This search looks for a crystal with an effective electron mass of 0.29 mₑ, within 0.02 mₑ, among 8 crystals that contain aluminium. The effective electron mass is calculated with PBE in SIESTA, one candidate at a time. PBEsol was used for an earlier relaxation of the crystal structures.

Earlier calculations provide the starting data. The table lists the band gap for each candidate.

```json
[
  {"candidate": "AlGaIn6N8 (Cm)", "band gap (eV)": 0.55},
  {"candidate": "Sc2AlInN4 (Pmm2)", "band gap (eV)": 1.27},
  {"candidate": "Y2AlInN4 (R3m)", "band gap (eV)": 0.97},
  {"candidate": "Al5Ga3N8 (Cm)", "band gap (eV)": 3.38},
  {"candidate": "BaHfAl2O6 (R32)", "band gap (eV)": 3.29},
  {"candidate": "Zn3Al2O6 (R3m)", "band gap (eV)": 1.86},
  {"candidate": "AlGa4SbAs4 (Cm)", "band gap (eV)": 0.50},
  {"candidate": "Al2InSb2As (Imm2)", "band gap (eV)": 0.90}
]
```

In earlier results for crystals that contain aluminium, the band gap and the effective electron mass mostly rise together. Candidates with a larger band gap are therefore expected to have a larger effective electron mass. This guides the choice.

The first calculation is for AlGa4SbAs4. The effective electron mass is 0.04 mₑ. The value falls short of the target. A crystal with a larger band gap is chosen next: Zn3Al2O6, at 1.86 eV. It gives 0.30 mₑ. This is the crystal the search was looking for. It was found after two runs.